Which of 10 crystals of space group P4/mmm has a transverse speed of sound of 2.8 km/s, within 0.1 km/s? This was determined by calculating the transverse speed of sound of one candidate at a time in Quantum ESPRESSO with PBEsol.

Already known for each candidate is the mean atomic mass, as listed here:

| candidate | mean atomic mass (u) |
|---|---|
| Cs2IBr | 118.16 |
| LiScPd2 | 66.18 |
| AgPd | 107.15 |
| Cd3BN3 | 55.72 |
| CuIr | 127.88 |
| Al2NiRu | 53.43 |
| Li4SeS | 23.13 |
| Al2CuIr | 77.43 |
| TaCu2Ir | 125.07 |
| NbZn | 79.14 |

Among crystals of space group P4/mmm, transverse speed of sound mostly falls as mean atomic mass rises according to earlier results. This trend was used to pick the next candidate. Al2NiRu was calculated first and gives 3.9 km/s. This is too high, so a crystal with a higher mean atomic mass is taken next: AgPd, with a mean atomic mass of 107.15 u. It gives 2.1 km/s. From a straight line through the two most recent results, a mean atomic mass of about 86.26 u is expected to meet the target. NbZn, with 79.14 u, is nearest among those left and yields 2.9 km/s. This crystal meets the tolerance and is the one that was looked for.